## Finding the strain along [111] under uniaxial stress that gives BeSe (zinc blende) a set minimum direct gap

At which strain along [111] under uniaxial stress does the minimum direct gap of BeSe (zinc blende) come to 4.21 eV, within 0.01 eV? We find out with PBE+SOC in Elk 10.4.9. We take the structures as relaxed with PBEsol. The runs exist for -3.6, -2.4, -1.2 and 0 %, and for no other settings.

At 0 % the calculation gives 4.29 eV.

The first run used a setting at one end of the range and gave a value that is too high. Only settings on one side remain. The next run therefore uses -1.2 %, which gives 4.27 eV.

The change helps, but too little. The next run goes further, to -2.4 %, and yields 4.20 eV.

The search ends here. -2.4 % gives 4.20 eV, which meets the target of 4.21 eV.

Between the runs, exactly 4.21 eV lies at about -2.23 %.